Candidates are taken from 14 crystals that contain tungsten and calculated one by one with VASP 6.6.1 at the PBE level, until one has a Fermi velocity within 0.2 ×10⁵ m/s of 2.7 ×10⁵ m/s. Each candidate is listed with its known mean atomic mass.

```
candidate,structure,mean atomic mass (u)
HfWSi2,P-6m2,104.6
TaNbW,P3m1,152.6
TaW2,P-3m1,182.9
VWSb2,P-6m2,119.6
HfWN,P3m1,125.4
TiWN2,P-6m2,64.9
NbW,Imma,138.4
W3Mo,Cmmm,161.9
TaWBC,P-6m2,96.9
AlRuW,P3m1,104.0
RuW3,P2/m,163.1
VWCO,R3m,65.7
Nb2W,CdI2 type,123.2
CrWN2,Imm2,66.0
```

In earlier results for crystals that contain tungsten, mean atomic mass and Fermi velocity mostly rise together: a higher mean atomic mass means a higher Fermi velocity. This informs which candidate is tried. HfWSi2 is calculated first. Result: 4.3 ×10⁵ m/s. Above target. A candidate with a lower mean atomic mass is taken: CrWN2, mean atomic mass = 66.0 u, giving 2.6 ×10⁵ m/s. This crystal fits the search, which ends after two runs.